Search among crystals that contain mercury for a crystal with a given effective electron mass

I want to find, among 11 crystals that contain mercury, one with an effective electron mass of 0.13 mₑ, within 0.01 mₑ. I compute the candidates one after another with r2SCAN in GPAW 26.7.0.

Known values of the minimum direct gap, from earlier calculations, for each candidate:

```
candidate     structure  minimum direct gap (eV)
Cu2HgBr4          I-42m                    0.353
In2HgSe4            I-4                    1.067
Cd4Hg2Se3S3        P3m1                    0.430
Mg2Cd3Hg3S8        P222                    1.365
Zn4Hg2Te4SeS         C2                    0.697
ZnCdHgSe3          P3m1                    0.426
ZnCd2HgSe4         P3m1                    0.587
Na2HgS2          I4/mmm                    2.153
Zn2CdHgTe4           Cm                    0.854
HgPb3Se2S2           Cm                    1.307
ZnHg3SeS3            Pm                    0.335
```

Among crystals that contain mercury, a larger minimum direct gap has mostly gone with a larger effective electron mass in earlier results. I let this guide my choice.

Run 1: Zn2CdHgTe4, with an effective electron mass of 0.08 mₑ.

Since the result falls short of the target, I choose HgPb3Se2S2, with a larger minimum direct gap of 1.307 eV. It yields 0.32 mₑ.

Drawing a straight line through the last two results gives a minimum direct gap of about 0.948 eV for the target. Of those left, In2HgSe4 is closest, at 1.067 eV. The result is 0.12 mₑ.

That matches the target of 0.13 mₑ within the tolerance, and I stop after three runs.